The question is which biaxial strain in the (10-10) plane gives LiBr (NiAs type) a band gap of 4.956 eV, to within 0.007 eV. I answered it with PBE calculations in VASP 6.6.1. Runs are only available at -3, -2, -1 and 0 %.

Starting at −2 %: 5.007 eV. Too high, but one run can't show which way to move. A second run at −3 %: 5.049 eV. A linear estimate from the last two runs points to about −0.8 %, so I ran the nearest setting, −1 %: 4.959 eV. That is close enough, so the search stops after three runs.